# Identification of a crystal with a given maximum zone-centre phonon frequency without LO shift among crystals of space group P6/mmm that contain tin

Among 11 crystals of space group P6/mmm that contain tin, one is sought whose maximum zone-centre phonon frequency without LO shift equals 224.83 cm⁻¹ to within 2.00 cm⁻¹. Candidates are calculated in turn with PET-OMat-S, using UPET.

Earlier calculations provide the volume per atom for every candidate. These values are given in the following table.

```
candidate    volume per atom (Å³)
HfMn6Ge2Sn4                  16.1
FeNiSn2                      17.8
Hf4Sn3                       22.3
YRu3Sn2                      19.7
LaOs3Sn2                     20.4
LaYCo6Sn4                    17.9
LaFe3Sn2                     19.2
LaNi3Sn2                     18.7
SnSb                         28.9
LaYRh6Sn4                    20.1
LaYRu6Sn4                    20.0
```

Within crystals of space group P6/mmm that contain tin, earlier calculations show that a lower maximum zone-centre phonon frequency without LO shift mostly accompanies a larger volume per atom. Candidates are chosen with this in mind. LaYCo6Sn4 is calculated first and gives 280.77 cm⁻¹. Being too high, this result points to a crystal with a larger volume per atom. The choice falls on Hf4Sn3 (22.3 Å³), which yields 238.40 cm⁻¹. Since the value is too high, SnSb is calculated next, its volume per atom (28.9 Å³) being larger. The result is 111.03 cm⁻¹. The search ends without a match. From the results so far and the rule that guided the search, the wanted crystal should have a volume per atom between 22.3 Å³ and 28.9 Å³. None of the untried candidates falls in that range. The closest result was that of Hf4Sn3, at 238.40 cm⁻¹.